Screening crystals of two elements for a target Young's modulus

This brief searches 12 crystals of two elements for a Young's modulus of 311.8 GPa within 10.0 GPa. Candidates are calculated one by one with PBEsol in Quantum ESPRESSO 7.5. For each candidate, the mean nearest-neighbour distance from earlier calculations is as follows.

| candidate | mean nearest-neighbour distance (Å) |
|---|---|
| MgCl2 (Pnnm) | 2.478 |
| Ni3Ge (Cu3Au type) | 2.491 |
| HfAl3 (Cu3Au type) | 2.867 |
| CdSe2 (Pa-3) | 2.517 |
| MgTe (NiAs type) | 2.953 |
| AgI (zinc blende) | 2.793 |
| VMn (CsCl type) | 2.457 |
| ZnO (rock salt) | 2.134 |
| SiO2 (P4_32_12) | 1.615 |
| CO2 (P4_32_12) | 1.372 |
| SrCa (P4/mmm) | 4.016 |
| V3Rh (Pm-3n) | 2.428 |

In crystals of two elements, as earlier results show, a lower Young's modulus mostly accompanies a larger mean nearest-neighbour distance. The search uses this as a guide. A first calculation, for SiO2, gives 60.4 GPa. Too low, so the search moves to a smaller mean nearest-neighbour distance and takes CO2, with 1.372 Å. The result is 309.2 GPa. Close enough to 311.8 GPa, so this crystal is the one looked for.